### Finding the biaxial strain in the (0001) plane at which Cd2TeSe (R3m) reaches a given volume per atom

At what biaxial strain in the (0001) plane does the volume per atom of Cd2TeSe (R3m) reach 34.0 Å³, to within 0.1 Å³? We answer this with calculations using PBE in SIESTA 5.4.2. In this exercise the calculations can be carried out only at the settings -3, -1.5, 0, +1.5 and +3 %, so the answer must be chosen from among these values.

The first run, at 0 %, gives 33.4 Å³. At this stage the value is too low. It is known that stretching a crystal usually gives it more volume, and so the setting +1.5 % should bring the value closer to the target. The run gives 34.0 Å³. The result lies within the tolerance, and the search for 34.0 Å³ is complete after two runs.